# Finding a chosen elastic constant C12 among crystals that contain cadmium

Here the question is which of 9 crystals that contain cadmium gives an elastic constant C12 of 25 GPa. A deviation of 1 GPa is allowed. The elastic constant C12 is calculated candidate by candidate, using Stillinger-Weber in LAMMPS. We start from known values. Earlier calculations give the volume per atom of all candidates, listed here.

```
candidate	structure	volume per atom (Å³)
Cd3Hg2Te3Se2	R3m	31.4
Zn5Cd2Se7	R3m	24.1
Zn3CdTe3Se	P3m1	28.1
Zn2Cd3Te3S2	R3m	27.5
Cd4Te3Se	P-43m	32.3
Cd5Te4Se	I-4m2	32.7
Cd4TeSe2S	P3m1	28.4
Zn3Cd2HgSe6	P3m1	25.1
Zn6CdTe4Se3	R3m	26.5
```

For crystals that contain cadmium, earlier results link two properties. When the volume per atom is larger, the elastic constant C12 is mostly lower. The search follows this trend.

1. First comes Cd4Te3Se. Its result is 34 GPa.
2. That is too high. So the next crystal should have a larger volume per atom. The choice is Cd5Te4Se, with a volume per atom of 32.7 Å³. It gives 25 GPa.

The search ends here. This crystal is the one sought.